**Tuning the maximum zone-centre phonon frequency without LO shift of TiO2 (P4_2/mnm) by biaxial strain in the (001) plane**

The question addressed here is at which biaxial strain in the (001) plane the maximum zone-centre phonon frequency without LO shift of TiO2 (P4_2/mnm) equals 776 cm⁻¹ to within 2 cm⁻¹. Calculations with AM05 in VASP are used to answer it. The available runs are restricted to the settings -0.5, 0, +0.5 and +1 %.

Starting at −0.5 %, the calculation returns 798 cm⁻¹. Because the initial run was made at the extreme setting and its value was too high, the search could continue in one direction only. At +0.5 % the value is 780 cm⁻¹. The direction of the last step was correct, but the target was not reached. Continuing to +1 % gives 771 cm⁻¹. No setting meets the tolerance. The target of 776 cm⁻¹ lies between the results for the neighbouring settings +0.5 % and +1 %, but neither is close enough. The nearer of the two is +0.5 %, with 780 cm⁻¹. Linear interpolation between the two results reaches the target at about +0.72 %.